The Young's modulus is to be 422.8 GPa, within 10.0 GPa, for one of 12 crystals that contain niobium. Candidates are calculated singly with PET-OMat-S, using UPET. For reference, earlier calculations provide the formation energy of every candidate:

| candidate | structure | formation energy (eV/atom) |
|---|---|---|
| NbWAs2P2 | Cm | -0.374 |
| NbAl6W | Cmmm | -0.278 |
| Ta3Nb2C5 | R-3m | -0.593 |
| NbSi4C5 | P3m1 | -0.085 |
| TaNbNi6 | P4/mmm | -0.173 |
| Ta3NbN4 | C2/c | -1.099 |
| Nb3V3GeSn | Pmm2 | -0.140 |
| Nb2BiAsS4 | P-3m1 | -0.724 |
| TiNbRu2 | P4/mmm | -0.463 |
| NbCoSi | P-62m | -0.624 |
| Hf2NbC3 | Immm | -0.867 |
| Ti2TaNbB8 | Pmmm | -0.883 |

For crystals that contain niobium, earlier results show the Young's modulus is mostly lower where the formation energy is higher. That points the way.

The first candidate is Nb3V3GeSn. Its Young's modulus comes out at 135.1 GPa. The result is too low, so a crystal with a lower formation energy comes next: Nb2BiAsS4, with a formation energy of -0.724 eV/atom. It gives 80.6 GPa. The result for Nb2BiAsS4 moved away from the target, against the rule of thumb, so the formation energy is not all that counts. The search continues. Since the value falls short of the target, we choose a lower formation energy: Ta3NbN4 (-1.099 eV/atom), which gives 455.8 GPa. Too high, so Ti2TaNbB8 is tried next, with its higher formation energy of -0.883 eV/atom. Result: 529.9 GPa. Ti2TaNbB8 does not follow the rule of thumb: its result lies further from the target. Other factors besides the formation energy matter, and we continue. Since the value exceeds the target, we choose a higher formation energy: Hf2NbC3 (-0.867 eV/atom), which gives 429.8 GPa. We have found the crystal matching 422.8 GPa, after five runs.